## Adjusting the biaxial strain in the (11-20) plane to set the minimum direct gap of SnC (P6_3mc)

We look for the biaxial strain in the (11-20) plane that brings the minimum direct gap of SnC (P6_3mc) to 1.154 eV, with a tolerance of 0.009 eV. The calculations use r2SCAN as implemented in VASP. The crystal structures had been relaxed beforehand with PBEsol. Runs are only possible at the following settings: -2.4, -1.6, -0.8 and 0 %.

We start at 0 %, which gives 1.126 eV.

Next came −1.6 %, which gave 1.210 eV. It was chosen because the first run, made at the outermost setting, had produced a value that was too low, leaving only the settings on one side.

A linear estimate from the last two results puts the target near −0.53 %. We therefore run at −0.8 %, the closest available setting, and obtain 1.172 eV.

The search ends without a setting that meets the tolerance. The target of 1.154 eV lies between the results for −0.8 % and 0 %, two neighbouring settings, but neither is close enough. The nearer of the two is −0.8 %, with 1.172 eV, and a straight line between the two results reaches the target at about −0.49 %.